Pressure as a control on the mean nearest-neighbour distance of ZnPbSeS (P4/mmm)

Goal: a mean nearest-neighbour distance of 2.77 Å for ZnPbSeS (P4/mmm), within 0.01 Å, by choice of pressure. The runs are done with r2SCAN in VASP 6.6.1. The choice of settings is limited to 0, 2, 4 and 6 GPa.

A first run at 6 GPa returns 2.75 Å. The value so far is too low. Since pressure usually brings the atoms closer together, the next run uses 4 GPa. It gives 2.77 Å. This meets the target of 2.77 Å within the tolerance, and the search stops.